# Tuning the density of VIn2PO8 (Amm2) by biaxial strain in the (001) plane

Calculations with PBEsol in VASP are used to determine the biaxial strain in the (001) plane at which VIn2PO8 (Amm2) has a density of 4.542 g/cm³, within 0.009 g/cm³. Because the runs were restricted to 0, +1.2, +2.4 and +3.6 %, intermediate settings are not considered here.

At +2.4 %, the initial calculation yields 4.601 g/cm³. It is known that stretching a crystal usually lowers its density. With the current value too high, the search therefore continues at +3.6 %, where the result is 4.541 g/cm³. Since the target of 4.542 g/cm³ is met within the tolerance, the search stops here.